Calculations with PBEsol in VASP 6.6.1 are used to find out which biaxial strain in the (010) plane brings the mean nearest-neighbour distance of CoNi7Si4Ge4 (Pm) to 2.2955 Å, to within 0.0006 Å. No settings other than -2, -1, 0, +1 and +2 % can be used in the calculations.

A first run is made at 0 %, and it gives 2.2895 Å. At this stage the value is too low. Since stretching a crystal usually moves its atoms apart, the search moved to +1 %, and the calculation there gave 2.2921 Å. The last two results suggest, using a straight line, that the target lies at about +2.3 %. The run at +2 %, the nearest available setting, gives 2.2952 Å. This result is close enough to the target of 2.2955 Å, and the search stops after three runs.